This workflow searches for the pressure that brings the minimum direct gap of TiMnO3 (R3c) to 2.147 eV (tolerance 0.008 eV). Each run is an LDA+U calculation in SIESTA 5.4.2. The crystal structures were relaxed beforehand with r2SCAN. No intermediate settings are available, as runs are limited to 0, 2.5, 5, 7.5 and 10 GPa.

A first calculation at 0 GPa returns 2.202 eV. The first run used a setting at the end of the available range, and its result was too high. Only settings on one side therefore remain, and the next to try is 2.5 GPa, which gives 2.150 eV. This lies within the tolerance, so the search ends.